### Tuning the band gap of ZrCl4 (P2/c) by adjusting the pressure

Which pressure gives ZrCl4 (P2/c) a band gap of 3.34 eV, within 0.04 eV? To find out, we ran PBE+D3(BJ) calculations in VASP 6.6.1 at several settings. Only the settings 0, 2, 4 and 8 GPa were available for the runs.

Starting at 0 GPa, we obtain 3.58 eV.

Since the value from the first run is too high and that run already used the end of the range, every remaining candidate lies on one side. The next candidate, 2 GPa, gives 3.32 eV. The search ends here, since 3.32 eV at 2 GPa lies within the tolerance.